Which of 8 crystals of space group P3m1 that contain phosphorus has a basal-plane lattice thermal conductivity at 300 K of 37.1 W/(m K), within 1.0 W/(m K)? We calculated the basal-plane lattice thermal conductivity at 300 K with PET-MAD-S 1.6 in UPET 0.3.1, one candidate at a time.

As a starting point, the table below lists the transverse speed of sound of each candidate as obtained in earlier calculations.

| candidate | transverse speed of sound (km/s) |
|---|---|
| ScAlP2 | 2.7 |
| In3SbAsP | 2.1 |
| In6SbAs3P2 | 2.2 |
| Ga3SbAsP | 2.8 |
| AlIn2AsP2 | 2.7 |
| AlGa5As2P4 | 3.3 |
| B3SbAsP | 4.7 |
| Ga2InP3 | 3.1 |

Among crystals of space group P3m1 that contain phosphorus, a higher transverse speed of sound has mostly been found together with a higher basal-plane lattice thermal conductivity at 300 K in earlier results, and the selection of candidates was guided accordingly.

The calculation for In6SbAs3P2, taken first, gives 12.7 W/(m K). To raise the result, we selected a crystal with a higher transverse speed of sound: ScAlP2, at 2.7 km/s. Its calculation yields 15.2 W/(m K). With the value below the target, the search moved to Ga3SbAsP, a crystal with a higher transverse speed of sound (2.8 km/s), which gives 23.2 W/(m K). Since the result is too low, Ga2InP3, whose transverse speed of sound is higher at 3.1 km/s, was calculated next, giving 41.4 W/(m K). With the target set at 37.1 W/(m K), the search did not yield a matching crystal. The rule applied throughout, together with the results obtained, constrains the transverse speed of sound of the wanted crystal to lie between 2.8 km/s and 3.1 km/s. None of the candidates not yet examined falls in this window, and the best approximation remains Ga2InP3, with 41.4 W/(m K).